The aim here is to find the pressure at which GaAl3N4 (Pm-3m) has a minimum direct gap of 3.85 eV, to within 0.02 eV, using G0W0@PBE in VASP. We used crystal structures relaxed earlier with PBEsol. Runs can be carried out at 0, 3, 6, 9 and 12 GPa but not in between or beyond these settings.

A first calculation at 0 GPa yields 3.49 eV.

Next came 3 GPa, which gave 3.61 eV. It was chosen because the first run, made at the outermost setting, had produced a value that was too low, leaving only the settings on one side.

A linear estimate through the two most recent results points to about 9.0 GPa. At 9 GPa, the nearest setting available, we get 3.84 eV.

That is within the tolerance, so the search stops here.